# The minimum direct gap of ZnTe (zinc blende) as a function of thickness of a film with (110) faces

Using VASP with LAK, we search for the thickness of a film with (110) faces giving ZnTe (zinc blende) a minimum direct gap of 2.386 eV, within 0.030 eV. Before these calculations, the crystal structures were relaxed with r2SCAN. The available settings are 4.3, 8.6, 12.8 and 17.1 Å, and runs are limited to these.

At 17.1 Å, the first result is 2.208 eV. Starting from an extreme setting left just one direction open once the first value proved too low. Next in line is 8.6 Å, which yields 2.390 eV. The target of 2.386 eV is thus met within the tolerance after two runs.